Identification of a crystal with a specified minimum direct gap among crystals with the rutile structure

Among 11 crystals with the rutile structure, a crystal with a minimum direct gap of 3.18 eV (tolerance 0.30 eV) was sought. Each candidate was calculated in turn with r2SCAN+D3(BJ) in VASP. The mean atomic mass of each candidate was already known and is listed below.

| candidate | mean atomic mass (u) |
|---|---|
| MgF2 | 21 |
| SnO2 | 50 |
| Li2S | 15 |
| TeCl2 | 66 |
| TeI2 | 127 |
| GeO2 | 35 |
| Se2C | 57 |
| Na2S | 26 |
| CO2 | 15 |
| SeI2 | 111 |
| TeBr2 | 96 |

Among crystals with the rutile structure, earlier data showed mean atomic mass and minimum direct gap mostly moving in opposite directions: a higher mean atomic mass usually meant a smaller minimum direct gap. Candidates were picked accordingly. The first candidate was SnO2, with a minimum direct gap of 1.81 eV. To bring the value up, a lower mean atomic mass was needed. Na2S, at 26 u, was calculated and returned 2.47 eV. The value was below the target. Li2S followed, with a lower mean atomic mass of 15 u, and yielded 3.18 eV. This crystal fulfilled the target, 3.18 eV, and the search ended after three runs.